Which of 11 crystals of space group P2/m that contain platinum has a density of states near the Fermi level of 0.967 states/eV per atom, within 0.030 states/eV per atom? Calculations with LDA in SIESTA answer this, one candidate at a time. Previous calculations have already established the volume per atom of the candidates, and these values are listed here.

| candidate | volume per atom (Å³) |
|---|---|
| Fe2NiPt | 11.8 |
| Cu3PtSn4 | 18.5 |
| Co4NiCu2Pt | 11.0 |
| Ag3PtSn4 | 21.5 |
| Au3PtSn4 | 21.5 |
| HfPtTe4 | 26.7 |
| PtWSe4 | 20.8 |
| PtSnTe2S2 | 23.6 |
| VPtTe4 | 24.8 |
| FeCo2Pt | 11.7 |
| PtReS4 | 16.7 |

Earlier results for crystals of space group P2/m that contain platinum show that those with a larger volume per atom mostly have a lower density of states near the Fermi level. This guides the choice among the candidates.

For the first candidate, HfPtTe4, the density of states near the Fermi level is found to be 0.417 states/eV per atom. Since the result falls short of the target, we turn to a smaller volume per atom and take PtReS4, with 16.7 Å³, which gives 0.516 states/eV per atom. This is too low, so a crystal with a smaller volume per atom comes next: Co4NiCu2Pt, whose volume per atom is 11.0 Å³. It gives 1.201 states/eV per atom. A linear estimate through the last two points gives a volume per atom of about 12.9 Å³ for the target. The remaining candidate closest to this is Fe2NiPt, with 11.8 Å³, and the calculation gives 0.907 states/eV per atom. Being too low, this points towards a smaller volume per atom. The candidate FeCo2Pt, with a volume per atom of 11.7 Å³, gives 0.986 states/eV per atom. This meets the target 0.967 states/eV per atom within the tolerance, and the search among the crystals concludes after five runs.